We now use Quantum ESPRESSO 7.5 and PBE to find out at what biaxial strain in the (11-20) plane the volume per atom of Al3Cu (R-3m) comes to 15.29 Å³, allowing a tolerance of 0.01 Å³. We are limited to a fixed set of settings here, namely 0, +0.5, +1 and +1.5 %, so no other values can be chosen.

We begin at 0 %, which gives 15.14 Å³. With the value currently too low, we can use the fact that stretching a crystal usually gives it more volume. This points us to +1 %, which gives 15.29 Å³. This is within the tolerance, so the search ends here.